Looking through crystals that contain magnesium to match a required minimum direct gap

The task was to find which of 12 crystals that contain magnesium had a minimum direct gap of 2.0 eV, within 0.1 eV. The minimum direct gap was calculated with PBE+D4 in CP2K for one candidate at a time. The crystal structures used here had been relaxed beforehand with PBE.

The known mean atomic mass of the candidates is listed in the next table.

| candidate | structure | mean atomic mass (u) |
|---|---|---|
| MgZn3O4 | P-43m | 35.6 |
| Li2MgSb2O7 | I4/mmm | 32.8 |
| MgZn4S5 | R3m | 44.6 |
| Mg2Zn2Si4P3N5 | P1 | 28.4 |
| MgZn2CdO4 | Amm2 | 41.4 |
| MgZnSi2N4 | Pc | 25.2 |
| MgZnCd6Hg2Te10 | Pm | 122.1 |
| SrMgCl4 | P4/mmm | 42.3 |
| MgCd5Se3S3 | P3m1 | 76.6 |
| MgZn5O6 | P31m | 37.3 |
| MgO | rock salt | 20.2 |
| SrMgF4 | P4/mmm | 31.3 |

Earlier results showed a trend for crystals that contain magnesium: those with a higher mean atomic mass mostly had a smaller minimum direct gap. This guided which candidate was tried.

1. The first calculation was for MgO, and the result was 4.4 eV.
2. Because the result was too high, the search turned to a higher mean atomic mass. MgZn4S5, with a mean atomic mass of 44.6 u, gave 2.1 eV.

This matched the target of 2.0 eV, and the search was stopped.